The share of Ti replaced by V is sought at which the volume per atom of TiFe (CsCl type) comes to 12.37 Å³ (tolerance 0.05 Å³). Method: PBEsol in VASP 6.6.1. Runs are possible only at 0, 33.3, 66.7 and 100 %.

At 100 %: 11.44 Å³. With the extreme setting the value is too low, which leaves settings on one side only. 33.3 % comes next and gives 12.02 Å³. Going on in the same direction, the run at 0 % gives 12.37 Å³. This lies within the tolerance. Done after three runs.